Here we search 15 films that contain magnesium for a surface energy of 0.64 J/m², to within 0.04 J/m². Each candidate is calculated in turn with PBE, using VASP. Here is the mean nearest-neighbour distance for each candidate, taken from earlier calculations.

```
candidate          crystal structure    film  mean nearest-neighbour distance (Å)
Mg2Zn3O5(100)                   C2/m  13.6 Å                                 2.08
MgAl2N2(11-20)                  R-3m   9.1 Å                                 1.94
Mg2ZnCdO4(11-20)                 R3m   4.7 Å                                 1.96
MgZn4S5(11-20)                   R3m   7.8 Å                                 2.31
Mg4ZnS5(100)                    C2/m  21.2 Å                                 2.49
MgZn3SeS3(11-20)                 R3m   7.9 Å                                 2.33
LiMg2(10-10)                     R32   6.3 Å                                 3.04
CaMg(11-20)                     R-3m  14.8 Å                                 3.39
MgCd2Te2Se(11-20)               P3m1   4.5 Å                                 2.67
MgZrO3(11-20)                    R3c  10.7 Å                                 2.02
CaLiMg2(110)                  P4/mmm   5.1 Å                                 3.14
MgZnO2(10-10)                   R-3m   3.5 Å                                 1.99
MgTaNbO6(100)                 P4_2nm   4.8 Å                                 1.88
Mg5Au(10-10)                     R32   9.3 Å                                 2.81
Mg5In(10-10)                   P-62m   9.6 Å                                 3.12
```

The choice is guided by a trend seen earlier for films that contain magnesium: those with a larger mean nearest-neighbour distance tend to have a lower surface energy. First up is Mg2Zn3O5(100), which gives 0.95 J/m². Above target. Next is Mg4ZnS5(100), chosen for its larger mean nearest-neighbour distance (2.49 Å), and it gives 1.08 J/m². Contrary to the rule of thumb, Mg4ZnS5(100) moved the result away from the target. Other factors besides mean nearest-neighbour distance are at work, so the search continues. The next candidate, LiMg2(10-10), has a larger mean nearest-neighbour distance, namely 3.04 Å, since the last result was too high. Its value is 0.66 J/m². That is a match, which ends the search after three runs.